# Finding the biaxial strain in the (001) plane that gives MgO (rock salt) a chosen minimum direct gap

The aim is to find the biaxial strain in the (001) plane that brings the minimum direct gap of MgO (rock salt) to 5.433 eV, to within 0.020 eV. Calculations use r2SCAN in the unnamed code. Any run has to use one of -0.8, 0, +0.8 and +1.6 %.

At +0.8 %, the first result is 5.562 eV. The value is above the target. With only one point, the direction is unclear, so we try 0 % and get 5.685 eV. Drawing a straight line through the last two points puts the target near +1.64 %. We run the closest available setting, +1.6 %, and get 5.437 eV. That is close enough to the target of 5.433 eV, and the search stops here.